**Pressure needed to reach a target lattice parameter a in Y2Sc2AlN5 (R3m)**

The task is to find the pressure at which Y2Sc2AlN5 (R3m) has a lattice parameter a of 3.159 Å, to within 0.005 Å. The calculations use PBEsol in VASP 6.6.1. Keep in mind that runs exist only for 0, 5, 10, 15 and 20 GPa, so the answer must be one of these settings.

The first run, at 10 GPa, gives 3.181 Å. The value so far is too high. Since pressure usually shortens the lattice parameters, the next setting to try is 15 GPa, which gives 3.159 Å. This is within the tolerance, so the search ends here.